The aim here is to find the biaxial strain in the (010) plane that gives Si5C7 (Cm) a mean nearest-neighbour distance of 1.714 Å within 0.001 Å. All calculations were done with PBEsol in the unnamed plane-wave code. Only -1, -0.5, 0, +0.5 and +1 % can be used as settings.

Starting at -0.5 %, I obtain 1.704 Å.

At this point the result was too low. It is known that stretching a crystal usually moves its atoms apart, so the next run used +0.5 % and gave 1.711 Å.

Drawing a straight line through the two most recent results puts the target at roughly +0.93 %. The nearest setting I can use is +1 %. It gives 1.714 Å.

That is close enough to the target of 1.714 Å, and no further runs were needed.